We seek the biaxial strain in the (001) plane at which LiLaTiO4 (P4/nmm) has a volume per atom of 12.48 Å³. A deviation of 0.01 Å³ is accepted. The volume per atom is calculated with PBE, using VASP. The choice of setting is limited. A run can be made at -2.25, -1.5, -0.75 and 0 % only.

At 0 %, the starting point, the value is 12.51 Å³. The current value is too high. We recall that stretching a crystal usually gives it more volume. This points to −1.5 % as the next setting, and the calculation gives 12.44 Å³. A straight line through the two latest results suggests about −0.64 %. Since −0.75 % is the nearest setting, we run there. It gives 12.48 Å³. This lies within the tolerance of the target, so the search ends.